Setting the volume per atom of Zn3Cd2Se2S3 (R3m) by means of the biaxial strain in the (0001) plane

This section determines the biaxial strain in the (0001) plane at which Zn3Cd2Se2S3 (R3m) has a volume per atom of 22.45 Å³, to within 0.04 Å³, using LDA calculations in VASP. I could run the calculations only at the following settings: -1.6, -0.8, 0, +0.8 and +1.6 %.

A first run at −0.8 % resulted in 21.77 Å³. The last result was too low, and because stretching a crystal usually gives it more volume, the following run used 0 %. It returned 21.99 Å³.

A straight line through the last two runs reaches the target at about +1.67 %. The nearest available setting is +1.6 %, and it gave 22.43 Å³. This falls within the tolerance, and the search was complete.

For reference, every run mentioned in this article appears in the table below, in the sequence in which it was made.

\begin{tabular}{lr}
\hline
strain (\%) & volume per atom (Å³) \\
\hline
-0.8 & 21.77 \\
0 & 21.99 \\
1.6 & 22.43 \\
\hline
\end{tabular}